Among 16 crystals that contain sodium, the aim was to find one with a static permittivity of 6.3, within 0.3. Each candidate was calculated separately with PBEsol in VASP.

Earlier calculations had given the band gap for each candidate, as shown in the following table.

```
candidate	structure	band gap (eV)
Na5BrCl4	R-3m	4.135
Na2SnO3	Cmcm	1.976
Na4SeS	Pmmn	2.098
KNa2CuO2	I4mm	1.519
K2NaCl3	P-3m1	4.984
RbNa3Li4O4	Pm	2.483
KNa3I4	Pm-3m	3.439
Na2S	antifluorite	2.417
NaIO4	I4_1/a	1.819
NaSbO3	R-3	2.788
Na3GaO3	C2/m	2.374
KNa3Te2O6	P-3	3.478
NaClO3	P2_13	5.623
Cs2NaLuCl6	Fm-3m	5.359
Na3LiCl4	P-43m	4.943
NaGaSe2	I-42d	1.737
```

Earlier results showed a trend for crystals that contain sodium: those with a larger band gap mostly had a lower static permittivity. This guided which candidate was tried.

First, NaIO4 was calculated, giving a static permittivity of 9.3. This was too high, so a crystal with a larger band gap was chosen next: KNa3I4, whose band gap was 3.439 eV. It gave 8.1. Since the result was above the target, I moved to a larger band gap and took Na5BrCl4 (4.135 eV). This gave 6.1. The search finished with Na5BrCl4, whose result of 6.1 met the target after three runs.